# The biaxial strain in the (110) plane at which RbTiCuN2 (P-4m2) attains a prescribed band gap

For RbTiCuN2 (P-4m2), the biaxial strain in the (110) plane is sought at which the band gap equals 0.68 eV within a tolerance of 0.01 eV. The calculations use PBEsol in VASP 6.6.1. At settings other than -1.6, -0.8, 0, +0.8 and +1.6 %, no runs could be done.

At 0 %, the first calculation yields 0.81 eV.

As the value is too high and its dependence on the setting is not yet known, a second calculation is performed at -1.6 %. It yields 0.94 eV.

Drawing a straight line through the two most recent results gives an estimate of about +1.60 %. At the nearest available setting, +1.6 %, the value is 0.68 eV.

The result therefore agrees with the target of 0.68 eV within the tolerance, and no further run is needed.

For reference, the complete sequence of runs is given below.

| strain (%) | band gap (eV) |
|---|---|
| 0 | 0.81 |
| -1.6 | 0.94 |
| 1.6 | 0.68 |